Calculations with MACE-MPA-0 in MACE 0.3.16 are used to find which of 13 crystals of space group Pmm2 that contain oxygen has a density of 8.40 g/cm³, within 0.20 g/cm³. They are made for one candidate at a time. What we know in advance is the mean atomic mass of each candidate, shown in the table below.

\begin{tabular}{lr}
\hline
candidate & mean atomic mass (u) \\
\hline
HfWO5 & 63.2 \\
Ba2Ti2SO5 & 48.2 \\
ZrNb3O8 & 41.5 \\
BaZr2SnO6 & 53.4 \\
TaPb2BiO6 & 90.0 \\
Ba2SrZr3O9 & 52.0 \\
SrHf2PbO6 & 74.8 \\
KGaSeO & 50.9 \\
SiSn3O8 & 42.7 \\
SiGe3O8 & 31.2 \\
ScNbPb2O6 & 64.8 \\
Zr2HfNbO8 & 48.5 \\
TiSi3O8 & 21.7 \\
\hline
\end{tabular}

Within crystals of space group Pmm2 that contain oxygen, earlier results show a higher mean atomic mass mostly paired with a higher density, and this is what guides the choice here.

1. The first candidate is Ba2Ti2SO5, whose density comes out as 5.16 g/cm³.
2. The result lies below the target. We therefore turn to a crystal with a higher mean atomic mass, namely TaPb2BiO6 (90.0 u), and obtain 8.43 g/cm³.

The result meets the target of 8.40 g/cm³ within the tolerance, and this crystal is the one sought.